Share of Ni replaced by Pt as a control parameter for the maximum atomic spin moment of MnFeNi5Pd (Amm2)

The maximum atomic spin moment of MnFeNi5Pd (Amm2) was calculated with GPAW 26.7.0 at the PBE level for several values of the share of Ni replaced by Pt, until a value of 3.60 μB was reached within 0.02 μB. No runs are possible at settings other than 0, 40, 60, 80 and 100 %.

A first run at 0 % gave 3.35 μB. The first run was performed at an end of the range of settings and fell short of the target. The remaining candidates therefore lay on one side only, and the calculation was repeated with 40 %, giving 3.51 μB. The target is reached at about 63 % according to a straight line through the last two results. At 60 %, the closest available setting, 3.60 μB was found. With this value, the target is reproduced within the tolerance, and the search was terminated.

All runs described above are listed in the following table in the order in which they were performed.

| share replaced (%) | max. spin moment of an atom (μB) |
|---|---|
| 0 | 3.35 |
| 40 | 3.51 |
| 60 | 3.60 |